Adjusting pressure to reach a target band gap for CrF6 (R-3)

Goal: a band gap of 3.15 eV for CrF6 (R-3), within 0.01 eV, by adjusting the pressure. All runs use HSE06 in VASP 6.6.1. Before these calculations, I relaxed the crystal structures with r2SCAN+rVV10. The workflow only runs at a fixed set of settings, so I can choose among 0, 2, 4 and 6 GPa and no other values.

My first run is at 4 GPa and gives 3.08 eV. Too low so far. I need a second point to see the direction, and the run at 0 GPa gives 3.23 eV. From the last two runs, a linear estimate gives roughly 2.1 GPa. I use 2 GPa, as close as the settings allow, and get 3.15 eV. With that, the target is met and no further runs are needed.